### Dependence of the volume per atom of Ge2BiSbTe5 (Cm) on share of Te replaced by Se

The share of Te replaced by Se required for the volume per atom of Ge2BiSbTe5 (Cm) to reach 26.8 Å³, within a tolerance of 0.2 Å³, is located by a series of PBEsol runs in VASP. No settings other than 0, 20, 60, 80 and 100 % were available for the calculations.

The first run, at 100 %, gives 26.0 Å³.

The value from the first run at an extreme setting was found to be too low, which left settings on one side only. 60 % was taken next and gave 28.0 Å³.

Linear estimation based on the last two runs gives a setting of about 84 %. The run at 80 %, the closest available, results in 26.7 Å³.

The target of 26.8 Å³ is thus met within the tolerance, and no further runs were required.

The following table gives all runs described above, in the sequence in which they were carried out.

| share replaced (%) | volume per atom (Å³) |
|---|---|
| 100 | 26.0 |
| 60 | 28.0 |
| 80 | 26.7 |